Calculations with PBEsol in GPAW are used to find the thickness of a film with (11-20) faces at which GaAlAs2 (P3m1) has an ionisation energy of 5.385 eV, to within 0.010 eV. Calculations are available for 4, 6, 8 and 10 Å only.

The first calculation, at 4 Å, results in 5.663 eV.

Since the value at the extreme setting was already too high, the search is limited to the settings on one side. 8 Å is tried next and gives 5.382 eV.

With this, the tolerance is satisfied. In total, two runs were made.